At which pressure does the mean nearest-neighbour distance of Cu (fcc) reach 2.4993 Å, within 0.0020 Å? We answer this with LDA calculations in CP2K. The accessible settings are restricted to 0, 2.5, 5, 7.5 and 10 GPa.

The first run, at 0 GPa, gives 2.5038 Å. The value obtained so far is too high. It is known that pressure usually brings the atoms closer together, so the search moves to 5 GPa and obtains 2.4822 Å.

Between 0 GPa and 5 GPa the result crosses the target, so the run at 2.5 GPa follows, giving 2.4927 Å. The target of 2.4993 Å is bracketed by the neighbouring settings 0 GPa and 2.5 GPa, and no setting lies in between. Of the two, 0 GPa comes closer with 2.5038 Å, still outside the tolerance. Linear interpolation suggests about 1.0 GPa.